Here the candidates are 16 crystals that contain boron, and the target is a band gap of 1.463 eV within 0.200 eV. We compute it with SCAN in GPAW for one crystal at a time. We did not relax the structures again, since they had already been relaxed with PBEsol.

Below is the mean atomic mass of each candidate, known before the search starts.

| candidate | structure | mean atomic mass (u) |
|---|---|---|
| Al2BSbAs2 | P3m1 | 56.1 |
| HgSiB2C | Pmn2_1 | 52.5 |
| GaIn2BN4 | P3m1 | 45.8 |
| FeB4 | Pnnm | 19.8 |
| InBSbAs | Pmm2 | 80.6 |
| GaBP2 | P3m1 | 35.6 |
| GaBN2 | P3m1 | 27.1 |
| Al2GaB3N6 | P31m | 20.0 |
| ZnHgSi2B4C2 | Pm | 38.9 |
| Al2BSbAs2 | Imm2 | 56.1 |
| BP | zinc blende | 20.9 |
| InB3P4 | I-42m | 33.9 |
| BPO4 | I-4 | 17.6 |
| Al3BP4 | P-43m | 27.0 |
| AlB3P4 | P-43m | 22.9 |
| TaZn2BAs4 | I-4 | 77.8 |

What we know from crystals that contain boron is that a higher mean atomic mass tends to come with a smaller band gap. The choice of candidates follows from this. Starting with HgSiB2C, we find a band gap of 0.000 eV. As the value falls short of the target, the next candidate is chosen with a lower mean atomic mass. This is ZnHgSi2B4C2 (38.9 u), which yields 0.000 eV. The result is below target, so Al3BP4, with a lower mean atomic mass of 27.0 u, is next. It gives 1.349 eV. This is the crystal that meets the target of 1.463 eV, so the search is complete.